## A search among crystals that contain silicon for a chosen longitudinal speed of sound

The task is to find, among 8 crystals that contain silicon, one with a longitudinal speed of sound of 6.581 km/s, within 0.060 km/s. Candidates are calculated one after another with PET-OMat-S in UPET 0.3.1.

The mean atomic mass of each candidate is already known and is listed below.

| candidate | structure | mean atomic mass (u) |
|---|---|---|
| Si7Ge3SnC | Cm | 45.43 |
| Si11Sn | Cm | 35.64 |
| Si11Sn | C2 | 35.64 |
| V3Ni4Si | Pm | 51.96 |
| YCoIrSi2 | I-4m2 | 79.25 |
| PtSi | Pnma | 111.58 |
| CoNiRuSi6 | Imm2 | 43.02 |
| VMoSiGe3 | Cm | 65.48 |

Among crystals that contain silicon, a higher mean atomic mass has mostly gone with a lower longitudinal speed of sound in earlier results. This guides which candidate to try next.

Si11Sn (C2) is the first candidate. Its result is 7.470 km/s. The value is too high. VMoSiGe3, whose mean atomic mass is higher at 65.48 u, comes next and gives 6.440 km/s. This is too low, so we move to a crystal with a lower mean atomic mass: V3Ni4Si, with 51.96 u. It gives 5.946 km/s. V3Ni4Si does not follow the rule of thumb, since its result lies further from the target. So the mean atomic mass is not all that counts, and the search continues. Because the last result is too low, the next choice is CoNiRuSi6, a crystal with a lower mean atomic mass (43.02 u). It gives 6.543 km/s. With this result inside the tolerance, the search stops here, after four runs.